We sought the pressure at which the mean nearest-neighbour distance of Cr4AlCuS8 (F-43m) reaches 2.22 Å within 0.01 Å, using PBEsol calculations in GPAW 26.7.0. Calculations are available only at the following settings: 0, 4, 8 and 12 GPa.

An initial calculation at 4 GPa yields 2.26 Å.

Because pressure usually brings the atoms closer together, a value that is too high indicates on which side the target lies. The next run was therefore made at 12 GPa and yielded 2.22 Å. The tolerance is thus satisfied, and the search terminates after two runs.